## Finding the biaxial strain in the (11-20) plane that gives ZnS (P6_3mc) a chosen volume per atom

This part searches for a value of the biaxial strain in the (11-20) plane that brings the volume per atom of ZnS (P6_3mc) to 18.73 Å³. Results within 0.05 Å³ count as a match. The method is PBEsol, and the program is VASP 6.6.1. The set of possible settings is -2.4, -1.2, 0, +1.2 and +2.4 %, and no others can be run.

The first calculation is at +2.4 %. The result is 19.81 Å³.

So far the result is too high. Since stretching a crystal usually gives it more volume, the next setting should be 0 %. The run with 0 % gives 19.24 Å³.

The last two runs define a straight line. This line reaches the target at roughly -2.1 %. The run at the nearest setting, -2.4 %, gives 18.73 Å³.

This value is close enough to 18.73 Å³. No further runs are needed.